A shear modulus of 82 GPa, within 3 GPa, is sought among 12 crystals that contain calcium, calculating the candidates one by one with PET-OMat-S in UPET. For each candidate the volume per atom is known from earlier calculations and appears in the following table.

| candidate | structure | volume per atom (Å³) |
|---|---|---|
| Ca2TiNiO6 | P4/mmm | 11.130 |
| CaSiGe | R3m | 23.492 |
| Ca8SbAsP2I4 | P-1 | 31.742 |
| CaLi2Ag3 | P-3m1 | 20.165 |
| CaMg2Al2 | Cm | 24.481 |
| CaCuO2 | P4/mmm | 12.011 |
| Ca2ZnGe3H2 | Pm | 17.823 |
| BaSrCa8 | P4/m | 45.258 |
| CaRu4Sb12 | Im-3 | 24.386 |
| CaFe4HgO8 | R3m | 12.532 |
| CaPbBi2 | P4/mmm | 31.242 |
| BaCaMn2O6 | Fm-3m | 11.990 |

Earlier results for crystals that contain calcium show that those with a larger volume per atom mostly have a lower shear modulus. The choice of candidate follows this rule.

For CaFe4HgO8, the first candidate, the shear modulus comes out as 50 GPa. This result is too low, so a crystal with a smaller volume per atom is taken next: Ca2TiNiO6, with a volume per atom of 11.130 Å³. It gives 86 GPa. Since the result is too high, CaCuO2 is taken next, with its larger volume per atom of 12.011 Å³. It gives 64 GPa. Since the result is too low, BaCaMn2O6 is taken next, with its smaller volume per atom of 11.990 Å³. It gives 82 GPa. The search ends with BaCaMn2O6, whose value of 82 GPa meets the target, after four runs.